**Which pressure gives GdZn (CsCl type) the lattice parameter a we want?**

For GdZn (CsCl type), which pressure gives a lattice parameter a of 3.564 Å, within 0.001 Å? I find out by running r2SCAN calculations in VASP. You can choose among 0, 0.5, 1 and 1.5 GPa, since these are the settings at which runs can be done.

My first run, at 0 GPa, gives 3.583 Å.

The value so far is too high. Since pressure usually shortens the lattice parameters, I know which side to search on, and I try 1 GPa next. It gives 3.564 Å. This meets the target of 3.564 Å within the tolerance, and the search stops.